Here the task is to pick, out of 13 crystals of four elements, one whose elastic constant C11 is 324.8 GPa, within 10.0 GPa. Each candidate is run separately with PBE in the unnamed code.

For each candidate, the formation energy is available from earlier calculations:

```
candidate           formation energy (eV/atom)
GaInBiP (R3m)                           -0.102
ZnInTlO4 (R3m)                          -1.132
Zn2CdHgS4 (P3m1)                        -0.577
Sc3AlInN5 (R3m)                         -1.230
K2CdSiSe4 (I-4)                         -0.866
Zn2GeSnO6 (R3)                          -1.491
Mg2Cd4TeS5 (P3m1)                       -0.814
K4ZnAsP (R3m)                           -0.440
AlGaWO6 (P-42_1m)                       -2.244
BaSr2Ti3O9 (P-3m1)                      -3.120
Cd3HgSeS3 (P3m1)                        -0.518
ScGaIn2O6 (P-6m2)                       -2.078
Al4GaAs4P (R3m)                         -0.484
```

To pick the next candidate, it helps that earlier results for crystals of four elements show the elastic constant C11 mostly falling as the formation energy rises: a higher formation energy tends to mean a lower elastic constant C11. First up is Cd3HgSeS3, which gives 73.5 GPa. That is too low, so a crystal with a lower formation energy comes next: AlGaWO6, whose formation energy is -2.244 eV/atom. It gives 280.9 GPa. With the last result too low, BaSr2Ti3O9 follows (formation energy -3.120 eV/atom, which is lower), and it gives 315.0 GPa. This crystal matches 324.8 GPa within tolerance, which ends the search.